**How the share of Al replaced by Ga changes the volume per atom of Al2Ru (Fddd)**

Here is our question. At which share of Al replaced by Ga does the volume per atom of Al2Ru (Fddd) reach 13.794 Å³, within 0.008 Å³? We answer it with PBEsol calculations in VASP. Only the following settings can be chosen for a run: 0, 25, 50, 75 and 100 %.

The first run is at 0 %. It gives 13.705 Å³.
A result that is too low at the outermost setting leaves only one direction open. The subsequent run therefore used 25 %, for which the value was 13.710 Å³.
The last step went the right way. It did not go far enough. So we continue to 75 %, which gives 13.790 Å³.
With 13.790 Å³ at 75 %, we are within the tolerance. So 75 % is our result. The search needed three runs.